### Among crystals that contain magnesium, one crystal with the wanted maximum zone-centre phonon frequency without LO shift

This search covers 13 crystals that contain magnesium. The target is a maximum zone-centre phonon frequency without LO shift of 331.85 cm⁻¹, within 8.00 cm⁻¹, calculated with r2SCAN in GPAW 26.7.0 for one candidate at a time.

Values of mean nearest-neighbour distance from prior calculations are available for all candidates:

```
candidate              mean nearest-neighbour distance (Å)
Li2MgCd (F-43m)                                       2.92
Mg2Pb (antifluorite)                                  2.96
LiMgSn (half-Heusler)                                 2.77
MgPd (CsCl type)                                      2.74
MgZnSe2 (P-6m2)                                       2.51
LiMg2Pt (Heusler)                                     2.77
MgHgTeSe (R3m)                                        2.69
SrMg (CsCl type)                                      3.64
MgHgTe2 (R3m)                                         2.81
MgCu (CsCl type)                                      2.71
LiMgAuSn (F-43m)                                      2.87
MgZnSeS (P3m1)                                        2.43
MgIn (CsCl type)                                      3.09
```

For crystals that contain magnesium, previous results indicate that the maximum zone-centre phonon frequency without LO shift is mostly lower where the mean nearest-neighbour distance is larger. Candidates are chosen accordingly. Starting with MgPd, the result is 240.21 cm⁻¹. The value lies below the target. The next candidate has a smaller mean nearest-neighbour distance: MgZnSeS, at 2.43 Å, which gives 350.36 cm⁻¹. By a linear estimate from the last two results, the target corresponds to a mean nearest-neighbour distance of about 2.48 Å. The nearest remaining candidate is MgZnSe2, at 2.51 Å. It gives 329.04 cm⁻¹. The crystal therefore meets the requirement, and the search stops after three runs.